For TaC (rock salt), I look for the share of Ta replaced by Mo that brings the volume per atom to 10.915 Å³, with a tolerance of 0.030 Å³. Each run is a PET-MAD-S 1.6 calculation in UPET. The settings at which I am able to carry out runs are 0, 25, 50, 75 and 100 %.

I start with a run at 0 % and obtain 11.101 Å³. Since I began at an extreme setting and the value was too high, every remaining candidate lies on one side of it. I therefore move to 50 % and obtain 10.735 Å³. A linear estimate based on the last two runs gives about 25 %. Since 25 % is the nearest setting available, I run it and find 10.906 Å³. That meets the target: at 25 % the value is 10.906 Å³.